# A search over pressure for the wanted mean nearest-neighbour distance of Si2SnCO8 (P3m1)

Which pressure brings the mean nearest-neighbour distance of Si2SnCO8 (P3m1) to 1.5247 Å? We accept anything within 0.0010 Å. To find out, we run PBEsol in the unnamed plane-wave code. There are runs at 0, 1.5, 3, 4.5 and 6 GPa. Those are the only settings we can use.

At 0 GPa, the first run gives 1.5328 Å. The value came out too high. What we know is that pressure usually brings the atoms closer together. So 3 GPa is the sensible next step. It gives 1.5227 Å. The runs at 0 GPa and 3 GPa enclose the target. So 1.5 GPa, lying between them, comes next. It gives 1.5276 Å. So no available setting meets the target of 1.5247 Å. The neighbours 1.5 GPa and 3 GPa bracket it. Both results miss the tolerance. The nearer one is 3 GPa, giving 1.5227 Å. A linear estimate puts the target at about 2.4 GPa.

Below is the full list of runs. Each row is one run, in the order it was made.

| pressure (GPa) | mean nearest-neighbour distance (Å) |
|---|---|
| 0 | 1.5328 |
| 3 | 1.5227 |
| 1.5 | 1.5276 |